## Density of CdHgTeSe (P3m1) as a function of biaxial strain in the (0001) plane

Target: a density of 7.24 g/cm³ (tolerance 0.01 g/cm³) for CdHgTeSe (P3m1), adjusted through the biaxial strain in the (0001) plane. Method: Stillinger-Weber, LAMMPS 22 Jul 2025. The computed settings are restricted to -3, -2, -1 and 0 %.

The initial calculation at 0 % yields 6.98 g/cm³. It is known that stretching a crystal usually lowers its density. As the value so far is too low, the next run used -2 % and yielded 7.16 g/cm³. Drawing a straight line through the last two points places the target at about -2.9 %. The run at -3 %, the nearest available setting, gives 7.25 g/cm³. This is within the tolerance, and the search ends after three runs.

Table of all runs, in order of execution:

```
strain (%)  density (g/cm³)
0                      6.98
-2                     7.16
-3                     7.25
```